### Crystals of space group R3 that contain oxygen screened for a given shear modulus

Among 15 crystals of space group R3 that contain oxygen, we looked for a crystal with a shear modulus of 67.61 GPa, within 2.00 GPa. Each candidate was calculated separately with MACE-MPA-0 in MACE.

For each candidate, the formation energy was available from previous calculations. These values are listed here.

\begin{tabular}{lr}
\hline
candidate & formation energy (eV/atom) \\
\hline
AlGaBi2O6 & -1.942 \\
CsKSnH6O6 & -1.478 \\
Sc5Ga3O12 & -3.014 \\
Zn4Si2GeSnO12 & -1.922 \\
Hf2InCuO6 & -2.605 \\
Y2ScInO6 & -3.177 \\
SrCdSn2O6 & -1.981 \\
Cd2SiGeO6 & -1.852 \\
Li2NbAsO6 & -2.119 \\
AlRuBi2O6 & -1.608 \\
Y3Sc2In3O12 & -2.927 \\
Y2AlInO6 & -2.983 \\
Lu2MgHfO6 & -3.578 \\
Li4TaNb3O12 & -2.704 \\
Sc3InO6 & -3.177 \\
\hline
\end{tabular}

For crystals of space group R3 that contain oxygen, earlier results had shown that the formation energy and the shear modulus mostly moved in opposite directions, with a higher formation energy giving a lower shear modulus. We relied on this when choosing. The search began with SrCdSn2O6. Its shear modulus was calculated as 44.70 GPa. Because the last result was too low, Li4TaNb3O12, with a lower formation energy of -2.704 eV/atom, was calculated next and gave 56.60 GPa. With the result too low, we chose Sc5Ga3O12, whose formation energy of -3.014 eV/atom was lower. Its calculation gave 75.31 GPa. A linear estimate from the last two results placed the target near a formation energy of -2.886 eV/atom. The closest remaining candidate was Y3Sc2In3O12 (-2.927 eV/atom), which gave 62.21 GPa. Since the value was too low, the next candidate had a lower formation energy. This was Y2AlInO6, with a formation energy of -2.983 eV/atom, and it gave 66.81 GPa. This was the crystal in question, found after five runs.